Which pressure gives CdPb4Te5 (C2/m) a change in volume per atom of -5.967 %? We accept any result within 0.400 %. To find out, we run r2SCAN calculations in VASP. Only the following settings can be chosen for a run: 1.5, 3, 4.5 and 6 GPa.

Let us start with 1.5 GPa. The result is -3.142 %. The first run sat at one end of the range of settings, and its result came out too high. That leaves settings on one side only. The next run, at 3 GPa, gives -5.815 %. We have hit the target within the tolerance. The search is over.